## Finding the biaxial strain in the (001) plane that gives SrSe (rock salt) a chosen birefringence

Which biaxial strain in the (001) plane gives SrSe (rock salt) a birefringence of 0.0061, within 0.0008? To find out, we calculate the birefringence with PBEsol in Quantum ESPRESSO at several settings. We can carry out runs at 0, +1, +2 and +3 % and at no other settings.

We begin at +2 % and obtain 0.0108. We are above the target, and one run cannot show the way. A second run, at 0 %, gives 0.0000. By a straight-line estimate from the two latest runs, we need about +1.1 %. The closest setting is +1 %, which gives 0.0060. This result lies within the tolerance, which completes the search.